Matching a target formation energy within crystals that contain lutetium

Which of 9 crystals that contain lutetium has a formation energy of -3.05 eV/atom, within 0.06 eV/atom? I calculate the formation energy one candidate at a time with PBE+D3(BJ) in VASP 6.6.1.

Known volumes per atom from earlier calculations, one per candidate:

```
candidate	structure	volume per atom (Å³)
LuTaCl8	P2	27.26
Lu2Bi2AsCl	P3m1	27.40
LuAgNF	R3m	14.95
LuIn2Bi2As	P-6m2	36.07
LuScCl2O2	P4mm	15.99
NaLuH2F2	R3m	12.82
LuAgTeSe	R3m	24.78
LuS	zinc blende	25.73
LuS	rock salt	18.80
```

For crystals that contain lutetium, earlier results show volume per atom and formation energy mostly rising together: a larger volume per atom usually means a higher formation energy. I pick candidates accordingly.

My first run is for LuTaCl8. The formation energy is -1.76 eV/atom. That is too high, so I turn to a crystal with a smaller volume per atom: LuScCl2O2, at 15.99 Å³. It gives -3.09 eV/atom. That puts it within the tolerance of the target, so this is the crystal sought, found after two runs.